Crystals of three elements: selection of a crystal with a given effective electron mass

This search concerns 11 crystals of three elements, of which one with an effective electron mass within 0.03 mₑ of 0.35 mₑ is to be found. Each candidate is evaluated separately in SIESTA 5.4.2 with vdW-DF-C09.

The following values of minimum direct gap were taken from earlier calculations on the candidates.

| candidate | structure | minimum direct gap (eV) |
|---|---|---|
| Al5As2P3 | R3m | 2.169 |
| RbNbO3 | cubic perovskite | 1.888 |
| ZrHfO4 | P-4m2 | 4.236 |
| MgZnO2 | Ima2 | 1.835 |
| Ga2TeSe | P6_3mc | 0.350 |
| CdZnS2 | P3m1 | 1.346 |
| Sr2SiO4 | I4/mmm | 4.680 |
| HfPbO3 | cubic perovskite | 2.399 |
| ZrSi3O8 | C2/m | 2.932 |
| NaBiSe2 | R-3m | 1.293 |
| LiBiSe2 | R-3m | 0.969 |

The choice of candidates is guided by earlier results for crystals of three elements, in which a larger minimum direct gap mostly goes with a larger effective electron mass.

Starting with Sr2SiO4, a value of 0.54 mₑ was obtained.

Since the value was above the target, ZrHfO4 was tried next, with a smaller minimum direct gap of 4.236 eV. The result was 0.82 mₑ.

The value obtained for ZrHfO4 runs counter to the rule of thumb, indicating that the minimum direct gap is not all that matters. The search is therefore continued. To bring the value down, the search moved to a smaller minimum direct gap: Al5As2P3, with 2.169 eV, gave 0.33 mₑ.

A suitable crystal has been found in Al5As2P3, with 0.33 mₑ, after three runs in total.